Task: find the share of Nb replaced by V at which the density of NbB2 (P6/mmm) reaches 5.2 g/cm³, within 0.1 g/cm³. Calculations with PET-OMAD-S in UPET answer this. Only the following settings are available for runs: 0, 33.3, 66.7 and 100 %.

At 0 %, the result is 7.0 g/cm³. The first run already used a setting at the end of the range, and its value came out too high. That leaves only the settings on one side of it, so the next run uses 66.7 %. It gives 5.8 g/cm³. Right direction, too short a step. At 100 % the result is 5.2 g/cm³. The target is met within the tolerance, which ends the search.